Using rev-vdW-DF2 in Quantum ESPRESSO 7.5, we look for the strain along [11-20] under uniaxial stress that brings the volume per atom of BAs (P6_3/mmc) to 18.80 Å³, with a tolerance of 0.04 Å³. The available settings are limited to 0, +1.5, +3 and +4.5 %.

Starting at 0 %, the result is 18.51 Å³. Our current value is too low, and stretching a crystal usually gives it more volume. The search therefore moves to +1.5 %, which gives 18.70 Å³. The step was in the right direction, so we keep going and run at +4.5 %. The result is 19.06 Å³. A linear estimate from the last two runs points to about +2.3 %. The nearest setting we can use is +3 %, and it gives 18.88 Å³. The search ends without a match. The target of 18.80 Å³ falls between the results of the neighbouring settings +1.5 % and +3 %, yet both miss it by more than the tolerance. Of the two, +3 % comes closest with 18.88 Å³. Drawing a straight line between them puts the target at about +2.3 %.

The following table gathers every run described so far, listed in the order they were made.

```json
[
  {"strain (%)": 0, "volume per atom (Å³)": 18.51},
  {"strain (%)": 1.5, "volume per atom (Å³)": 18.70},
  {"strain (%)": 4.5, "volume per atom (Å³)": 19.06},
  {"strain (%)": 3, "volume per atom (Å³)": 18.88}
]
```